Goal: find the biaxial strain in its plane at which GaInS2 (single layer) has a mean nearest-neighbour distance of 2.4401 Å (±0.0020 Å). All runs used PBE in VASP. Runs are only available at -2, -1, 0, +1 and +2 %.

At +2 % the result is 2.4809 Å. Stretching a crystal usually moves its atoms apart. With the current value too high, that points to 0 %, and the run there gives 2.4599 Å. A linear estimate from the last two runs points to about −1.9 %, so I ran the nearest setting, −2 %: 2.4401 Å. That is within the tolerance, so the search stops here.